Searching crystals that contain arsenic for a target effective hole mass

The task is to find, among 9 crystals that contain arsenic, one with an effective hole mass of 0.23 mₑ, to within 0.01 mₑ. Each candidate is calculated separately with r2SCAN in GPAW 26.7.0. For each candidate, the minimum direct gap is already known from previous calculations:

| candidate | minimum direct gap (eV) |
|---|---|
| ZnSiAsP (Cc) | 1.43 |
| In5AsP4 (Cm) | 0.81 |
| AlGa2SbAs2 (Cm) | 1.05 |
| Al2B3As5 (C2) | 1.94 |
| B3AsP2 (P3m1) | 2.93 |
| Cu3AsSe3 (R3c) | 0.93 |
| Ga5InAs6 (P3m1) | 0.47 |
| B6AsP5 (Cm) | 1.52 |
| AlIn2As2P (I-4m2) | 1.11 |

Within crystals that contain arsenic, the effective hole mass has mostly been larger where the minimum direct gap is larger, according to earlier results. This rule, limited to crystals that contain arsenic, steers the choice of candidates.

1. The first candidate is B3AsP2, with an effective hole mass of 0.25 mₑ.
2. Because this is too high, we try Al2B3As5, which has a smaller minimum direct gap (1.94 eV), and obtain 0.24 mₑ.

The search ends with this crystal, after two runs.